The search covers 11 crystals of space group Cmmm and seeks a density of 2.914 g/cm³, within 0.200 g/cm³. The density of each candidate is calculated separately with PBE in VASP 6.6.1. The candidates and their known mean atomic mass are listed in the table below.

```
candidate,mean atomic mass (u)
TiMoSi4,42.7
PtB,102.9
MgO,20.2
Al3Pd2Si,53.6
GeCl2,47.8
TlBr3,111.0
Sb3Se,111.1
NdBi2S3,109.7
ScS4,34.6
PdGe4,79.4
WSi2,80.0
```

The choice of candidates is guided by earlier results for crystals of space group Cmmm, in which a higher mean atomic mass mostly coincides with a higher density.

The first candidate is PdGe4, with a density of 6.862 g/cm³.

To bring the value down, the next candidate is ScS4, with a lower mean atomic mass of 34.6 u. Its result is 2.924 g/cm³.

With this result the search for a crystal matching 2.914 g/cm³ is complete.